## Determination of the biaxial strain in the (10-10) plane at which Si3Ge3N8 (R3) attains a target density

The aim is to find the biaxial strain in the (10-10) plane at which the density of Si3Ge3N8 (R3) equals 4.54 g/cm³ to within 0.01 g/cm³. Calculations were performed with PBE in VASP. Calculations are available only at -1.2, 0, +1.2 and +2.4 %.

The initial calculation at -1.2 % yields 4.69 g/cm³. The result is too high. The side of the next step is fixed by the fact that stretching a crystal usually lowers its density, and the run at 0 % gave 4.61 g/cm³. From a straight line through the previous two runs, the target is expected at about +1.1 %. The next run was therefore made at +1.2 % and gives 4.54 g/cm³. This value lies within the tolerance of the target, and the search stops here.